### Finding the strain along [0001] under uniaxial stress that gives ZrCu2P2 (P-3m1) a chosen uniaxial stress

The question here is at which strain along [0001] under uniaxial stress the uniaxial stress of ZrCu2P2 (P-3m1) reaches -2.463 GPa, within 0.400 GPa. We answer it with calculations using PET-OMAD-S in UPET 0.3.1. Keep in mind that runs exist for -2.4, -1.2, +1.2 and +2.4 % only.

The search begins with a run at +1.2 %. The result is 1.976 GPa. The value so far is too high. Since more stretching needs more tensile stress, the next run moves to -2.4 %, which gives -4.574 GPa.

A straight line through the last two runs reaches the target at about -1.2 %. The nearest setting available is -1.2 %, which gives -2.220 GPa. This meets the target within the tolerance. In total the search took three runs.